The aim is to find the share of Te replaced by S for which PbTe (rock salt) has a lattice parameter a of 6.4671 Å, with a tolerance of 0.0300 Å. Each run is a calculation with PBE in CP2K. Keep in mind that runs exist for 0, 25, 50, 75 and 100 % only.

Starting at 75 %, we obtain 6.1918 Å. This value is too low. With only one run we cannot tell in which direction to move, so we try 100 % next and get 6.0236 Å. Drawing a straight line through the last two results, we expect the target at about 34 %. The run at 25 %, the nearest setting we can use, gives 6.4646 Å. This is within the tolerance, so the search stops here.